This entry records a search over biaxial strain in the (001) plane for NiCu6Pt (P4/mmm). The target is a volume per atom of 12.32 Å³, within 0.01 Å³, and each run is a PET-OMat-S calculation in UPET 0.3.1. The available runs cover 0, +1.5, +3 and +4.5 % and nothing in between.

Starting at 0 %, I obtain 12.18 Å³.

At this point the value was too low, and it is known that stretching a crystal usually gives it more volume. Following that, I tried +1.5 %, which gave 12.26 Å³.

By a linear estimate from the last two runs, the target lies near +2.6 %. I run the closest available setting, +3 %, and get 12.32 Å³.

That is within the tolerance, so I ended the search here after three runs.